Calculations with rigid-ion Morse in LAMMPS 22 Jul 2025 serve to find the biaxial strain in the (100) plane that brings the density of Ba2ZrTiO6 (P4/mmm) to 6.149 g/cm³, to within 0.010 g/cm³. Calculations are available only at 0, +1, +2 and +3 %, so the answer must be chosen from these settings.

Starting at +3 % gives 5.901 g/cm³. It is known that stretching a crystal usually lowers its density. The present value is too low, so the search moves to +2 % and obtains 5.983 g/cm³. From a linear estimate based on the last two runs, the target should lie near 0.0 %. The run at 0 %, the nearest available setting, gives 6.149 g/cm³. The result is within the tolerance, which ends the search after three runs.